The question is which of 10 crystals that contain selenium has a band gap of 1.808 eV within 0.070 eV. To answer it, we calculate the band gap with PW91 in FLEUR, taking the candidates one by one. The starting point for these calculations was a set of structures already relaxed with PBEsol.

For each candidate the mean atomic mass is already known, as the following table shows.

| candidate | mean atomic mass (u) |
|---|---|
| Cd2SeS (P-4m2) | 83.96 |
| Ca4Te3Se (Pm-3m) | 77.76 |
| Cd4TeSe2S (P-42m) | 95.91 |
| SnSeS (Imma) | 76.58 |
| MgSe (rock salt) | 51.64 |
| Eu2SeS (P4/mmm) | 103.74 |
| Hg2TeSe (R-3m) | 151.94 |
| Mn2TeSe (P-4m2) | 79.11 |
| ZrVSe4 (P4/mmm) | 76.34 |
| NaYSe2 (R-3m) | 67.46 |

Among crystals that contain selenium, a higher mean atomic mass has mostly gone together with a smaller band gap in earlier results. We use this trend to decide which candidate to try next.

Beginning with ZrVSe4, we find a band gap of 0.000 eV. As the last result is too low, we pick MgSe, whose mean atomic mass of 51.64 u is lower, and find 1.846 eV. This crystal thus meets the target of 1.808 eV within the tolerance, and the search is complete after two runs.